The task is to find the strain along [11-20] under uniaxial stress at which AlCu7Ag8 (P3m1) has a volume per atom of 15.166 Å³, to within 0.006 Å³. The answer is sought through EAM calculations in LAMMPS. The settings open to calculation are restricted to -1.5, -0.75, 0, +0.75 and +1.5 %.

The search begins at 0 %, which gives 15.139 Å³. The last value was too low, and stretching a crystal usually gives it more volume. Accordingly, +0.75 % is tried next and yields 15.167 Å³. This falls within the tolerance of the target, so the search ends. An interpolation between the runs places the exact value of 15.166 Å³ at about +0.723 %.